Reaching a wanted mean nearest-neighbour distance in Zn2GeSnN4 (Pc): a scan of the strain along [100] under uniaxial stress

Using PBEsol in VASP, we search for the strain along [100] under uniaxial stress that gives Zn2GeSnN4 (Pc) a mean nearest-neighbour distance of 1.939 Å, within 0.001 Å. At settings other than -2, -1, 0, +1 and +2 %, no runs could be done.

The search begins at 0 %, and the result there is 1.946 Å. Up to this point the value was too high. It is known that stretching a crystal usually moves its atoms apart, so the search moved to −1 % and obtained 1.942 Å. A linear estimate from the last two runs puts the target at about −1.7 %, so the next run is at −2 %, the nearest setting available. It gives 1.939 Å. This is within the tolerance, so the search ended after three runs.

For reference, the runs above are listed in the table below in the order they were performed.

```
strain (%)  mean nearest-neighbour distance (Å)
0                                         1.946
−1                                        1.942
−2                                        1.939
```